Goal: an effective hole mass of 1.781 mₑ (tolerance 0.060 mₑ) among 11 crystals of space group R3m. Method: PBEsol in VASP, one candidate per run.

The band gap of each candidate is known from earlier calculations and is listed below.

```
candidate       band gap (eV)
MnCdS2                  0.337
Zn3AlGaO6               1.281
Hf2CoAuSn2              0.780
YSc4In2N7               0.680
Al5B2N7                 2.898
Cs4NaLiGa2Cl12          3.219
Mg2Zn2TeSe3             0.427
ZrSn2N4                 0.984
LaInTeO                 0.820
CsClO3                  5.231
VInGeC                  0.312
```

Earlier results for crystals of space group R3m link the two properties: a larger band gap mostly means a larger effective hole mass. I pick the candidate accordingly.

I began with LaInTeO, whose effective hole mass I calculated as 0.393 mₑ. Since the value falls short of the target, I took Al5B2N7, whose band gap is larger at 2.898 eV. The result was 0.819 mₑ. The result is below the target. Next came CsClO3, with a larger band gap of 5.231 eV, which gave 2.986 mₑ. Since the value exceeds the target, I took Cs4NaLiGa2Cl12, whose band gap is smaller at 3.219 eV. The result was 1.775 mₑ. This crystal is the one I was looking for.